### Crystals of space group P-3m1 screened by density

Among 15 crystals of space group P-3m1, one with a density of 0.9 g/cm³, within 0.2 g/cm³, was sought. Each candidate was calculated in turn with PBE+D3(BJ) in the unnamed plane-wave code. The mean atomic mass of every candidate was already known and is listed below.

```
candidate  mean atomic mass (u)
TiS2                         37
RbAs8                        76
W2C                         127
HfHS2                        61
YPt2S4                       87
BN                           12
SrCdCl4                      57
Rb2O                         62
Ge                           73
KPt4S8                       83
TiHSe2                       52
N                            14
GeSb4Te7                    121
ZrHSe2                       63
InSe8                        83
```

Among crystals of space group P-3m1, a higher mean atomic mass mostly went with a higher density in earlier results, and the search made use of this.

1. The search began with SrCdCl4, whose density came out as 3.4 g/cm³.
2. The result was above the target, and the next candidate was chosen with a lower mean atomic mass. This was TiS2 (37 u), which gave 3.5 g/cm³.
3. For TiS2, the value moved the wrong way despite the rule of thumb, which showed that the mean atomic mass was not the only factor. The search was continued. To bring the value down, a lower mean atomic mass was needed. N, with a mean atomic mass of 14 u, came next and gave 1.0 g/cm³.

This was the crystal that had been looked for, and the search ended after three runs.